### Screening crystals that contain oxygen by minimum direct gap

This search goes through 14 crystals that contain oxygen to find one with a minimum direct gap of 3.872 eV within 0.100 eV. Candidates are calculated one by one using GLLB-SC in GPAW. All structures used here were first relaxed with r2SCAN.

The following table gives the known mean atomic mass for each candidate.

| candidate | structure | mean atomic mass (u) |
|---|---|---|
| ScAl2GaO6 | P-3m1 | 26.46 |
| ZrSi3O8 | P3 | 25.29 |
| Sr2HfTiO6 | P4/mmm | 49.76 |
| CaO2 | I4/mmm | 24.03 |
| Zr2Pb4Sb2O13 | Imm2 | 69.66 |
| CsO | Immm | 74.45 |
| In6WO12 | R-3 | 56.04 |
| ZnCdSn2O6 | R3 | 51.12 |
| TeO3 | R-3c | 43.90 |
| ZrSnPb2O6 | Amm2 | 72.03 |
| MgSnO3 | Pnma | 38.20 |
| HfTiO4 | P-4m2 | 48.39 |
| GeO2 | Fd-3m | 34.88 |
| AgReO4 | I4_1/a | 59.68 |

We can use a trend from earlier results here. For crystals that contain oxygen, those with a higher mean atomic mass mostly have a smaller minimum direct gap. We start with CaO2, which gives 5.438 eV. Too high. We pick MgSnO3, whose mean atomic mass is higher at 38.20 u, and obtain 4.705 eV. The last two results give a linear estimate of about 54.30 u for the mean atomic mass. Of the crystals still left, In6WO12 is closest at 56.04 u. Its result is 4.129 eV. A straight line through the last two results puts the target at a mean atomic mass of about 64.00 u. Among the remaining candidates, AgReO4 comes nearest (59.68 u), and it gives 3.873 eV. Its value is close enough to 3.872 eV, which makes it the crystal we wanted. The search took four runs.